At what biaxial strain in the (110) plane does the band gap of CsSnBr3 (cubic perovskite) reach 1.049 eV, within 0.020 eV? Calculations with GLLB-SC in GPAW answer this. All crystal structures had been relaxed with r2SCAN before these calculations. The choice of setting is limited to -1, -0.5, 0, +0.5 and +1 %.

Start at +0.5 %. This gives 1.171 eV. The result lies above the target. Which way to move is not yet clear, so a second run follows at +1 %. It gives 1.188 eV. The direction was wrong. We turn to 0 %, on the other side, which gives 1.154 eV. The direction was right, the step too small. Next is −0.5 %, which gives 1.080 eV. The value is still short of the target, though moving the right way. The next run, at −1 %, gives 1.004 eV. No setting meets the target of 1.049 eV. The neighbouring settings −1 % and −0.5 % bracket it, but neither result is within the tolerance. The closer one is −0.5 %, with 1.080 eV. A straight line between the two results reaches 1.049 eV at about −0.70 %.